The question was at which strain along [100] under uniaxial stress Nb2AsP (Cm) would have a transverse strain of −0.214 %, to within 0.040 %. Calculations with PET-OMAD-S in UPET were used to answer it. The only settings at which runs could be carried out were -1.6, -0.8, +0.8 and +1.6 %.

At +1.6 %, the first calculation gave −0.449 %. At this point the value was too low. From physics, a crystal that is stretched in one direction usually shrinks across it. Following this, +0.8 % was run next and gave −0.229 %. This met the target of −0.214 % within the tolerance, so the search was complete.